**Finding the thickness of a film with (11-20) faces that gives HfMoN2 (P-6m2) a chosen density of states near the Fermi level**

This section looks for the thickness of a film with (11-20) faces that gives HfMoN2 (P-6m2) a density of states near the Fermi level of 0.64 states/eV per atom, allowing a tolerance of 0.01 states/eV per atom. The calculations were carried out with PBEsol in CP2K 2026.2. The geometries come from an earlier relaxation with r2SCAN. It should be said that runs could only be carried out at 4.4, 5.9, 7.3 and 8.8 Å, and no intermediate settings were considered.

The search began with a run at 4.4 Å, giving 0.71 states/eV per atom.

The first run used the setting at one end of the available range, and the value it gave was too high. This meant that only the settings on one side of it were left to try, so the next run used 7.3 Å, which gave 0.56 states/eV per atom.

The target lies between the results at 4.4 Å and 7.3 Å, so the next run was at 5.9 Å, between the two. It gives 0.64 states/eV per atom.

This is close enough to 0.64 states/eV per atom to meet the tolerance, and so the search ended.